Using VASP 6.6.1 with PBEsol, the defect formation energy is calculated for one candidate at a time, to find which of 10 rhenium vacancies has a value of 3.244 eV, within 0.400 eV. The table below lists the outward shift of the neighbours of each candidate, taken from earlier calculations.

```
candidate,crystal structure,defect,mean outward shift of neighbours (Å)
ReO3,ReO3 type,"Re vacancy, cell of 31 atoms",0.10
Re2C,P6_3/mmc,"Re vacancy, cell of 23 atoms",0.01
Re3As2S3,P-62m,"Re vacancy, cell of 23 atoms",0.02
Ti2ReB2,P4/mbm,"Re vacancy, cell of 29 atoms",0.00
RuRe,R-3m,"Re vacancy, cell of 31 atoms",-0.05
ReWO6,P4/mmm,"Re vacancy, cell of 31 atoms",0.06
VReB4,P-6m2,"Re vacancy, cell of 23 atoms",0.02
Re,hcp,"Re vacancy, cell of 35 atoms",-0.02
ReB2,P6_3/mmc,"Re vacancy, cell of 23 atoms",-0.02
Re3WB8,Imm2,"Re vacancy (site 1 of 2), cell of 23 atoms",-0.01
```

Earlier results for rhenium vacancies show that those with a larger outward shift of the neighbours mostly also have a higher defect formation energy. This was used to guide the choice of candidates.

The search starts with the Re vacancy in Re, which gives 3.747 eV. Since the result is above the target, a crystal with a smaller outward shift of the neighbours is chosen next. This is the Re vacancy in RuRe, whose outward shift of the neighbours is −0.05 Å, and it gives 3.075 eV. This is within the tolerance of the target, so this crystal is the one that was looked for.